Using the unnamed code with PBE+D3(BJ), we calculate the ionisation energy of one candidate at a time until one of the 11 sheets that contain bismuth comes within 0.02 eV of 4.79 eV.

From earlier calculations we already know the band gap of every candidate. These values are collected in the following table.

```
candidate           form  band gap (eV)
BiSbTe3         2 layers           0.46
BiSbTeSe2       3 layers           0.49
Bi4Te3S3        2 layers           0.60
Bi2S2O      single layer           0.95
Bi3SbTe6    single layer           0.93
LiBiBr2Cl2      3 layers           2.65
Bi2TeSe2        2 layers           0.72
AgBiP2Se6       4 layers           1.28
Bi5SbTe8Se  single layer           0.85
CaBiS2F         2 layers           0.55
BiSb5Te9    single layer           0.78
```

Earlier results for sheets that contain bismuth suggest a trend: a larger band gap usually comes with a higher ionisation energy. The choice of candidates follows this trend.

1. The first candidate is Bi2S2O, and its ionisation energy comes out as 5.02 eV.
2. Since we are above the target, we move to a smaller band gap. The candidate is Bi2TeSe2 (0.72 eV), and it gives 5.50 eV.
3. This is a reminder that band gap is only a guide. The result for Bi2TeSe2 went the wrong way, and the search goes on. To bring the result down, we pick a crystal with a smaller band gap, namely BiSbTeSe2 at 0.49 eV. The calculation gives 5.25 eV.
4. Too high. We therefore choose BiSbTe3, with a smaller band gap of 0.46 eV, and obtain 4.78 eV.

This crystal meets the target of 4.79 eV within the tolerance, so it is the one we were looking for. The search took four runs.